We set out to find which of 11 crystals that contain magnesium has a maximum zone-centre phonon frequency without LO shift of 689.48 cm⁻¹, within 20.00 cm⁻¹, calculating the maximum zone-centre phonon frequency without LO shift with PBEsol in VASP 6.6.1 for one candidate at a time.

The table below lists the volume per atom of the candidates, taken from calculations carried out earlier.

```
candidate           structure  volume per atom (Å³)
MgGa2O4                spinel                 10.45
MgCoO3       cubic perovskite                  9.68
LuYMgAl                 F-43m                 23.34
NaMg2AlSe4              I-42m                 26.16
Mg2HfTiO6                I4mm                 12.98
Mg2GaAgTe4              I-42m                 31.58
MgZn2CdS4                 R3m                 21.39
MgCd3Te2Se2              P3m1                 30.93
DyMg                CsCl type                 26.81
SrMg2As2                P-3m1                 24.61
MgTiIn2N4               P-6m2                 13.19
```

For crystals that contain magnesium, previous results indicate that the maximum zone-centre phonon frequency without LO shift tends to be lower where the volume per atom is larger, and the choice of the next candidate followed this trend.

1. For NaMg2AlSe4, the first candidate, the maximum zone-centre phonon frequency without LO shift turned out to be 358.90 cm⁻¹.
2. As that fell short of the target, MgTiIn2N4 followed, a crystal with a smaller volume per atom (13.19 Å³), and it gave 581.59 cm⁻¹.
3. Since the value lay below the target, the next candidate was MgCoO3, which has a smaller volume per atom of 9.68 Å³, and its calculation returned 692.16 cm⁻¹.

That matches the target of 689.48 cm⁻¹, and the search was complete.